**Finding a target longitudinal speed of sound among crystals that contain arsenic**

The question was which of 11 crystals that contain arsenic had a longitudinal speed of sound of 3.308 km/s, within 0.090 km/s. We calculated the longitudinal speed of sound one candidate at a time, with PET-MAD-S 1.6 in UPET. The table shows the volume per atom of the candidates, as found in earlier calculations.

```
candidate    structure  volume per atom (Å³)
In4Sb3As         P-43m                  33.2
Al5Sb3As2          R3m                  26.8
TaWMo2As6           Cm                  18.1
Al2AsP             R3m                  21.7
Ga2AsP            P3m1                  21.5
CuAg2AsSe4        Aem2                  24.3
AlIn4As2P3         R3m                  25.7
Ga2InBi2As       I-4m2                  30.8
Al4SbAs2P           Pm                  23.8
BaAs             P-6m2                  36.0
ZnGeAsP     I2_12_12_1                  21.3
```

Among crystals that contain arsenic, a larger volume per atom had mostly gone with a lower longitudinal speed of sound in earlier results. We used this to choose. The search began with ZnGeAsP, which gave 5.167 km/s. The result was above the target. We chose Ga2InBi2As, whose volume per atom was larger at 30.8 Å³. It gave 3.339 km/s. This crystal met the target of 3.308 km/s. The search ended.